# Matching a required maximum gap near the Fermi level within point defects in crystals that contain tin

The task is to find which of 13 point defects in crystals that contain tin has a maximum gap near the Fermi level of 0.69 eV, within 0.04 eV. We calculate the maximum gap near the Fermi level one candidate at a time with rev-vdW-DF2 in CP2K.

The table below lists the distance to the site's neighbours of each candidate from earlier calculations.

```
candidate   crystal structure                             defect  mean distance to neighbours (Å)
SnBiSbTe4                 R3m         Zr-doped, cell of 28 atoms                           2.9693
ZnSnP2                  I-42d          Y-doped, cell of 32 atoms                           2.6786
LiSn2SbO6                  R3         Nb-doped, cell of 30 atoms                           2.0394
Ge3SnTe3Se                 Pm         Ag-doped, cell of 32 atoms                           3.0729
Si3Ge5Sn2                  C2         Al-doped, cell of 30 atoms                           2.4940
ZrSnSe4                 P-3m1                           11.1% In                           2.8083
SnSb2Te4                 R-3m                            6.25% P                           2.7135
SnSe2                       –  Zr-doped, sheet, cell of 36 atoms                           2.7432
ZrHfSnS6                 P3m1         Se-doped, cell of 36 atoms                           2.7018
SnPbTeSe                  R3m                           14.3% Cl                           3.2351
Sn3Se4S2                   Cm          I-doped, cell of 27 atoms                           3.1169
HfSn3O8                  C222         Sb-doped, cell of 48 atoms                           2.1212
SnS2                CdI2 type         Rh-doped, cell of 27 atoms                           2.4038
```

Within point defects in crystals that contain tin, a larger distance to the site's neighbours mostly means a smaller maximum gap near the Fermi level, as earlier results show. This trend steers the selection.

1. The search begins with SnPbTeSe with 14.3% Cl. Its maximum gap near the Fermi level comes out at 0.39 eV.
2. The value undershoots, so we select Ag-doped Ge3SnTe3Se, whose distance to the site's neighbours of 3.0729 Å is smaller. This gives 0.54 eV.
3. The linear estimate from the last two results points to a distance to the site's neighbours near 2.9107 Å. We take Zr-doped SnBiSbTe4 (2.9693 Å), the nearest of those left, and get 0.58 eV.
4. From the last two results, a linear estimate gives a distance to the site's neighbours of about 2.6844 Å. The closest candidate left is Y-doped ZnSnP2 (2.6786 Å), which gives 0.73 eV.

The result lies within the tolerance, so this is the crystal we look for, found after four runs.